Which share of Se replaced by S gives CaSn3Se4 (Pm-3m) a volume per atom of 25.571 Å³, within 0.100 Å³? This is found by calculation, with PBEsol in the unnamed code. No setting other than 0, 25, 50, 75 and 100 % can be run.

Starting at 0 %, the value comes out at 26.176 Å³. Since the first run sat at the edge of the available settings and its value was too high, the remaining settings all lie on one side. Of these, 50 % is tried next and gives 24.831 Å³. A straight line through the two latest points meets the target at roughly 22 %. Next is 25 %, the nearest available, giving 25.508 Å³. This is close enough, and the search ends.

Each run is listed below in the order it was done.

```
share replaced (%),volume per atom (Å³)
0,26.176
50,24.831
25,25.508
```